### Tuning the minimum direct gap of BaTiFe2O6 (R3) by strain along [0001] under uniaxial stress

I now ask what strain along [0001] under uniaxial stress brings the minimum direct gap of BaTiFe2O6 (R3) to 1.465 eV, allowing a tolerance of 0.007 eV. To find out, I carried out a series of SCAN calculations in VASP 6.6.1. The atomic positions and cell shapes are those obtained by an earlier relaxation with r2SCAN. Calculations are available only at the following settings: -1, 0, +1 and +2 %.

The run at +2 %, with which I began, gives 1.413 eV.

I began at one end of the range of settings, and the result there was too low. All remaining candidates lie on the opposite side, so the second run uses +1 %. It gives 1.460 eV.

This meets the target of 1.465 eV within the tolerance, which concludes the search.